Among 12 films with (10-10) faces, one with an ionisation energy within 0.1 eV of 5.2 eV is sought. Calculations with PBEsol in GPAW are run for one candidate at a time.

Each candidate's band gap comes from earlier calculations and is shown in the following table.

<table>
<tr><th>candidate</th><th>crystal structure</th><th>film</th><th>band gap (eV)</th></tr>
<tr><td>InP(10-10)</td><td>wurtzite</td><td>14.4 Å</td><td>0.93</td></tr>
<tr><td>GeSn(10-10)</td><td>wurtzite</td><td>11.2 Å, H-capped</td><td>0.44</td></tr>
<tr><td>NaLi2H3(10-10)</td><td>P-3m1</td><td>7.9 Å</td><td>2.10</td></tr>
<tr><td>BaNaBi(10-10)</td><td>P-62m</td><td>7.4 Å</td><td>0.29</td></tr>
<tr><td>CsRbCl2(10-10)</td><td>P-3m1</td><td>12.0 Å</td><td>4.53</td></tr>
<tr><td>Sc2Al3InN6(10-10)</td><td>P31m</td><td>9.8 Å</td><td>2.11</td></tr>
<tr><td>SiC(10-10)</td><td>P6_3mc</td><td>8.0 Å, H-capped</td><td>2.63</td></tr>
<tr><td>NaSnSb(10-10)</td><td>P6_3mc</td><td>3.7 Å</td><td>0.53</td></tr>
<tr><td>LiAgCl2(10-10)</td><td>R-3m</td><td>6.5 Å</td><td>1.26</td></tr>
<tr><td>MgTe(10-10)</td><td>wurtzite</td><td>15.8 Å</td><td>2.41</td></tr>
<tr><td>CdPbS2(10-10)</td><td>R-3m</td><td>6.9 Å</td><td>1.14</td></tr>
<tr><td>CsMgCl3(10-10)</td><td>P6_3/mmc</td><td>18.7 Å</td><td>5.17</td></tr>
</table>

Within films with (10-10) faces, earlier results point to a higher ionisation energy for those with a larger band gap, in most cases. This serves as a guide in the search.

A first calculation for GeSn(10-10) yields an ionisation energy of 4.4 eV. Too low. The search turns to LiAgCl2(10-10), whose band gap of 1.26 eV is larger, and finds 5.9 eV. The last two results, joined by a straight line, point to a band gap near 0.88 eV. Next is InP(10-10), whose band gap of 0.93 eV is the closest remaining. The result is 5.1 eV. With this result, the search has found its crystal.